Calculations with GPAW, using PBE+D3(BJ), are employed to determine the thickness of a film with (10-10) faces at which the minimum direct gap of MgSe (wurtzite) equals 2.62 eV to within 0.01 eV. The calculations start from structures that had been relaxed with PBEsol. Calculations are, however, available only at 7.3, 11, 14.6 and 18.3 Å, so the answer must be drawn from these settings alone.

The first run, at 11 Å, gives 2.68 eV.

This is too high, and a single run does not show in which direction to proceed, so a second run is made at 18.3 Å. It gives 2.62 eV.

The result lies within the tolerance, so no further runs are needed.